Among 13 crystals that contain arsenic, we look for one with a band gap of 0.293 eV, within 0.070 eV, calculating each candidate separately with PW91 in GPAW 26.7.0. The crystal structures had been relaxed with PBE before these calculations. The candidates and their known values of the mean atomic mass are given below.

| candidate | structure | mean atomic mass (u) |
|---|---|---|
| Al4AsP3 | Cm | 34 |
| MnAs | NiAs type | 65 |
| Al6SbAs5 | P3m1 | 55 |
| Ga3Sb2As | P3m1 | 88 |
| Al4BiSb2As | I-42m | 79 |
| Ga5AsP4 | Imm2 | 55 |
| Al3BiAs2O12 | C2 | 35 |
| AlAs | wurtzite | 51 |
| Al8Bi2Sb3As3 | Fmm2 | 76 |
| Ga2BSbAs2 | Cm | 70 |
| AlGa2SbAs2 | Cm | 73 |
| InBSbAs | Pmm2 | 81 |
| AlGa4Sb4As | Cm | 87 |

Earlier results indicate that, for crystals that contain arsenic, the band gap is mostly smaller where the mean atomic mass is higher. The choice of candidates follows this pattern.

For AlAs, the first candidate, the calculated band gap is 1.704 eV. This is too high, so a crystal with a higher mean atomic mass is tried next: AlGa4Sb4As, whose mean atomic mass is 87 u. It gives 0.000 eV. A linear estimate based on the last two results points to a mean atomic mass of about 81 u, and InBSbAs, the nearest remaining candidate at 81 u, yields 0.000 eV. The result lies below the target. The next candidate therefore has a lower mean atomic mass: AlGa2SbAs2, at 73 u, which gives 0.304 eV. The search is complete. The 0.304 eV found for AlGa2SbAs2 lies within the tolerance.